### Target maximum zone-centre phonon frequency without LO shift for InSe (P-6m2): search over biaxial strain in the (0001) plane

For InSe (P-6m2), the biaxial strain in the (0001) plane giving a maximum zone-centre phonon frequency without LO shift of 232.2 cm⁻¹ within 0.5 cm⁻¹ is located by calculations with PBE+D3(BJ) in VASP 6.6.1. Runs can be performed at -2.4, -1.6, -0.8 and 0 %, and at no other setting.

The first run, at 0 %, gives 222.7 cm⁻¹. The first run used the extreme setting at one end of the available range, and its value was already too low. Only settings on one side of it could therefore raise the value, and the next run used -0.8 %, which gave 225.8 cm⁻¹. A straight line through the last two runs reaches the target at about -2.45 %. The nearest available setting is -2.4 %, which gives 232.2 cm⁻¹. This meets the target within the tolerance. In total, three runs were needed.